**Finding the pressure at which ZnTe (wurtzite) reaches a target volume per atom**

Calculations with LDA in GPAW were used to determine the pressure at which ZnTe (wurtzite) attains a volume per atom of 25.2 Å³, within 0.1 Å³. Within this study, runs can be made at 0, 1.5, 3 and 4.5 GPa and at no other setting.

Starting from 0 GPa, we obtain 26.6 Å³.

At this stage the result was too high. It is known that pressure lowers the volume per atom, so 3 GPa was chosen next, giving 25.4 Å³.

Continuing beyond the previous setting to 4.5 GPa gives 24.9 Å³.

Neither 3 GPa nor 4.5 GPa, which are neighbouring settings, gives a result within the tolerance, although the target of 25.2 Å³ lies between their values. The closest result is that of 3 GPa, namely 25.4 Å³. A linear estimate between the two points gives about 3.6 GPa.

The runs described above are listed below in the order in which they were performed.

| pressure (GPa) | volume per atom (Å³) |
|---|---|
| 0 | 26.6 |
| 3 | 25.4 |
| 4.5 | 24.9 |